Searching crystals that contain iron for a target net spin moment per atom

This record follows a search through 9 crystals that contain iron for a net spin moment per atom of 2.137 μB, within 0.070 μB. Each candidate is calculated in turn with PBEsol, using Quantum ESPRESSO.

Earlier calculations give the density of states near the Fermi level for every candidate, as shown in the following table.

```
candidate,structure,DOS within 0.2 eV of the Fermi level (states/eV per atom)
Fe2Co3Ni3,P-4m2,0.746
FeCoNi2,R-3m,1.008
Mn2FeSn,Ama2,0.819
CrFeTe2,P-3m1,0.490
FeRuBi2O6,R3,0.619
FeNiPt,P3m1,0.844
Fe6NiPt,P4/mmm,0.910
FeHO2,Pmn2_1,0.466
Fe2Ni,antifluorite,1.102
```

Among crystals that contain iron, a higher density of states near the Fermi level has mostly gone with a larger net spin moment per atom in earlier results. We use this to pick the next candidate. First we calculate FeHO2, which gives 0.250 μB. The value lies below the target. The next candidate, Fe2Ni, has a higher density of states near the Fermi level of 1.102 states/eV per atom and yields 2.158 μB. That matches the target of 2.137 μB, so this crystal is the one sought.